We wish to determine the biaxial strain in the (001) plane for which LiBiI4 (Imma) has a volume per atom of 41.20 Å³, allowing a tolerance of 0.04 Å³. Each trial is a calculation with PBE, carried out in CP2K. Runs may be carried out at -1, -0.5, 0, +0.5 and +1 %, and at no other settings.

A first calculation at 0 % gives a value of 41.60 Å³. As the value found so far is too high and stretching a crystal usually gives it more volume, the search continues with −0.5 %. The result at this setting is 41.39 Å³. A straight line through the last two runs reaches the target at about −0.95 %. The nearest available setting is −1 %, which gives 41.18 Å³. The result therefore meets the target within the tolerance. In total, three runs were needed.

All of the runs described so far are summarised below in the order of their execution.

<table>
<tr><th>strain (%)</th><th>volume per atom (Å³)</th></tr>
<tr><td>0</td><td>41.60</td></tr>
<tr><td>−0.5</td><td>41.39</td></tr>
<tr><td>−1</td><td>41.18</td></tr>
</table>